The aim is to find the biaxial strain in the (0001) plane at which HfSeS (P-3m1) has a density of 6.49 g/cm³, within 0.02 g/cm³. Method: PET-MAD-S 1.6+D3(BJ) in UPET. The available settings are -1.5, 0, +1.5 and +3 %, and no others can be run.

A run at 0 % yields 6.77 g/cm³. The current value is too high. It is known that stretching a crystal usually lowers its density. This points to +1.5 %, and the run there gives 6.62 g/cm³. A straight line through the two latest runs points to about +2.8 %. The run at +3 %, closest to it, gives 6.48 g/cm³. Close enough to the target. Search finished after three runs.